### Matching a wanted minimum direct gap among crystals of two elements

I had 12 crystals of two elements and wanted one with a minimum direct gap of 3.427 eV, give or take 0.100 eV. Using r2SCAN+SOC in the unnamed code, I calculated the minimum direct gap for one candidate after another. I started from earlier calculations, which provide the mean nearest-neighbour distance of every candidate, as listed below.

```
candidate  structure  mean nearest-neighbour distance (Å)
Si3N4         P6_3/m                               1.7316
AsF3           Fm-3m                               2.3294
SrO2          I4/mmm                               1.8566
AcN         wurtzite                               2.5358
SnO2        P4_2/nmc                               2.0181
LaN         wurtzite                               2.4438
WO3        ReO3 type                               1.8974
ZrO2            I4/m                               1.9923
HfO2            Pbca                               2.0446
SbO2            C2/c                               1.9956
GeC             P3m1                               1.9763
BiO2            C2/c                               2.1111
```

For crystals of two elements, earlier results show a clear tendency: a larger mean nearest-neighbour distance mostly comes with a smaller minimum direct gap. I let this guide the choice.

I started with AsF3, which gives 3.073 eV. Since the value is too low, I chose BiO2, with a mean nearest-neighbour distance of 2.1111 Å, which is smaller. The result is 1.741 eV. That step with BiO2 took me further from the target, which shows that the mean nearest-neighbour distance is not everything. The search goes on. Since the value is too low, I chose SrO2, with a mean nearest-neighbour distance of 1.8566 Å, which is smaller. The result is 3.471 eV. That meets the target of 3.427 eV, so this crystal is the one.